## Finding the strain along [010] under uniaxial stress that gives Mg5Zn2O7 (C2/m) the wanted minimum direct gap

I want to find the strain along [010] under uniaxial stress at which Mg5Zn2O7 (C2/m) has a minimum direct gap of 4.285 eV, to within 0.010 eV. The runs use r2SCAN+D4 in the unnamed code. The crystal structures had been relaxed with r2SCAN before these calculations. The calculations can be set up at 0, +1.5, +3 and +4.5 %, and at no other settings.

Starting at 0 %, the calculation gives 4.476 eV. The starting point was the extreme setting, and the value it produced was too high. Because no setting lies further out, the remaining candidates are all on one side. Running +3 % gives 4.354 eV. A linear estimate from the last two points puts the target near +4.7 %. I run at +4.5 %, the closest setting, and get 4.286 eV. With this result inside the tolerance, the search is complete after three runs.